Setting the volume per atom of Ni3PtSi4 (Pm) through the pressure

At which pressure does the volume per atom of Ni3PtSi4 (Pm) reach 12.663 Å³, within 0.030 Å³? We answer this with PBE calculations in VASP 6.6.1. The choice of setting is limited to 0, 2.5, 5 and 7.5 GPa.

At 0 GPa, the first run gives 13.033 Å³. The value so far is too high. Since pressure lowers the volume per atom, the next setting is 2.5 GPa. It gives 12.846 Å³. Drawing a straight line through the last two results gives about 4.9 GPa. At 5 GPa, the nearest setting, the result is 12.673 Å³. That is close enough to 12.663 Å³. No further runs are needed.